Search over strain along [010] under uniaxial stress for a wanted mean nearest-neighbour distance of TiNb2VO8 (Cm)

For TiNb2VO8 (Cm), the strain along [010] under uniaxial stress was sought at which the mean nearest-neighbour distance equals 1.890 Å, within 0.001 Å. The answer was obtained from PBEsol calculations in VASP 6.6.1. Calculations are restricted to the settings -1.5, -0.75, 0, +0.75 and +1.5 %, and no others can be run.

A first run was made at 0 % and gave 1.894 Å. Because the result so far was too high and stretching a crystal usually moves its atoms apart, -1.5 % was chosen next. It gave 1.886 Å. From a straight line through the last two runs, the target is expected at about -0.75 %. The closest available setting is -0.75 %, and it gave 1.890 Å. The tolerance is met by this value, so the search was concluded.